### Strain along [100] under uniaxial stress and the band gap of W4Se7S (Cm): locating a target value

Exercise: at which strain along [100] under uniaxial stress does the band gap of W4Se7S (Cm) reach 1.145 eV, within 0.010 eV? We answer this with calculations using r2SCAN+rVV10 in VASP 6.6.1. The runs can be done at -1.5, 0, +1.5 and +3 %. No other settings are possible.

We start at 0 %. The result is 1.084 eV. Too low. With one point we cannot tell which way to move. So we try −1.5 %. The result is 1.016 eV. A linear estimate from the last two runs gives about +1.3 %. The nearest available setting is +1.5 %. There we get 1.149 eV. The result lies within the tolerance. We are done after three runs.